For Cu3Pt (C2/m), the Fermi velocity depends on the biaxial strain in the (100) plane. The search seeks a Fermi velocity of 6.41 ×10⁵ m/s, within 0.01 ×10⁵ m/s. The calculations use FLEUR with PBEsol. All structures were first relaxed with r2SCAN. The values were then calculated on these structures. Runs can be made at -2.25, -1.5, -0.75 and 0 % only.

At 0 %, the first result is 6.59 ×10⁵ m/s. A result that is too high at an extreme setting leaves settings on one side only. The search therefore continued with −0.75 %. This run gave 6.50 ×10⁵ m/s. A straight line through the last two runs reaches the target at about −1.50 %. The nearest available setting is −1.5 %. It gives 6.41 ×10⁵ m/s. The value is within the tolerance of the target, so the search stopped.